Determination of the biaxial strain in the (0001) plane that yields a target band gap in AlBN2 (P3m1)

This study seeks the biaxial strain in the (0001) plane that brings the band gap of AlBN2 (P3m1) to 4.14 eV, within 0.04 eV, by means of r2SCAN calculations with GPAW 26.7.0. In the present work, only the settings -4.5, -3, -1.5 and 0 % were accessible to calculation.

An initial calculation at -3 % yields 4.45 eV. This value is too high, and since a single run does not indicate the direction of change, a second run is made at -1.5 %. It gives 4.69 eV. A linear estimate based on the last two runs places the target near -4.9 %. The closest available setting is -4.5 %, which yields 4.16 eV. With this result inside the tolerance, the search is complete after three runs in total.